This search looks for the strain along [11-20] under uniaxial stress that gives Zr2SiGeO8 (P3) a uniaxial stress of 0.563 GPa, within 0.070 GPa. All runs use PBEsol in VASP 6.6.1. Calculations can be done for -1.5, -0.75, +0.75 and +1.5 % and for no other settings.

First setting +1.5 %. The value comes out as 0.701 GPa. The value so far is too high. It is known that more stretching needs more tensile stress. So the next setting is -0.75 %. It gives -0.350 GPa. Bracketed by -0.75 % and +1.5 %. Next setting: +0.75 %, in between. Value: 0.349 GPa. The target of 0.563 GPa is not met by any setting. It lies between the results for +0.75 % and +1.5 %. Both miss the tolerance. +1.5 % gives the closest value, 0.701 GPa. Interpolation suggests about +1.21 %.